We calculate the surface energy of 14 films with (11-20) faces one by one with PET-OMAD-S in UPET until one lands within 0.06 J/m² of 0.76 J/m². Earlier calculations supply the mean nearest-neighbour distance for every candidate. The table collects these values.

<table>
<tr><th>candidate</th><th>crystal structure</th><th>film</th><th>mean nearest-neighbour distance (Å)</th></tr>
<tr><td>CuAuSn2(11-20)</td><td>P-3m1</td><td>8.6 Å</td><td>2.637</td></tr>
<tr><td>Al3InP4(11-20)</td><td>P3m1</td><td>7.9 Å</td><td>2.354</td></tr>
<tr><td>Cd2SeS(11-20)</td><td>P3m1</td><td>6.4 Å</td><td>2.504</td></tr>
<tr><td>TaInSe2(11-20)</td><td>P-6m2</td><td>8.5 Å</td><td>2.628</td></tr>
<tr><td>CaGaAgSb2(11-20)</td><td>P3m1</td><td>4.5 Å</td><td>2.728</td></tr>
<tr><td>MgAlGaO4(11-20)</td><td>R3m</td><td>4.8 Å</td><td>1.827</td></tr>
<tr><td>Zn2CdSe3(11-20)</td><td>P3m1</td><td>8.2 Å</td><td>2.431</td></tr>
<tr><td>GaInAs2(11-20)</td><td>R3m</td><td>12.5 Å</td><td>2.492</td></tr>
<tr><td>AlGa2As2P(11-20)</td><td>P3m1</td><td>8.0 Å</td><td>2.388</td></tr>
<tr><td>WN(11-20)</td><td>WC type</td><td>8.5 Å</td><td>2.113</td></tr>
<tr><td>B2PN(11-20)</td><td>R3m</td><td>4.3 Å</td><td>1.609</td></tr>
<tr><td>NbN(11-20)</td><td>NiAs type</td><td>7.4 Å</td><td>2.100</td></tr>
<tr><td>GaInBiAs(11-20)</td><td>R3m</td><td>6.6 Å</td><td>2.568</td></tr>
<tr><td>AlGaO3(11-20)</td><td>R-3</td><td>9.8 Å</td><td>1.855</td></tr>
</table>

Earlier results for films with (11-20) faces show that a larger mean nearest-neighbour distance mostly goes with a lower surface energy. This guides the choice of the next candidate.

Starting with Zn2CdSe3(11-20), we obtain 0.33 J/m². To raise the value, we pick a crystal with a smaller mean nearest-neighbour distance, WN(11-20) at 2.113 Å. It gives 1.88 J/m². The straight line through the two latest results hits the target near a mean nearest-neighbour distance of 2.343 Å. Al3InP4(11-20), at 2.354 Å, is the nearest remaining choice and returns 0.81 J/m². That result matches the target within the tolerance, and this crystal is the one the search looks for.